Among 11 crystals of three elements, we look for one with a refractive index of 2.301 within 0.040, calculating the refractive index with LDA in Quantum ESPRESSO 7.5 for one candidate at a time. For the structures, we rely on a prior relaxation with PBEsol.

The table below collects the minimum direct gap of every candidate from earlier calculations.

```
candidate	structure	minimum direct gap (eV)
ScAl3N4	P3m1	2.947
MgBe2N2	P-3m1	5.157
Rb2SiF6	Fm-3m	7.029
HfSnO4	Cmmm	2.267
ScB3N4	P3m1	1.815
Al4AsP3	P-4m2	1.368
NaSbO2	P4mm	1.379
GaAl3N4	P-43m	3.344
CaClF	P4/nmm	5.372
Al2CO	P-6m2	1.711
NaAgBr2	P4/mmm	2.358
```

For crystals of three elements, earlier results link a larger minimum direct gap to a mostly lower refractive index, and the search relies on this link.

Our first calculation, for GaAl3N4, gives a refractive index of 2.206. We continue with ScAl3N4, whose minimum direct gap is smaller at 2.947 eV, because the last result is too low. This yields 2.303. The value lies within the tolerance, so this is the crystal in question and no further candidates need checking.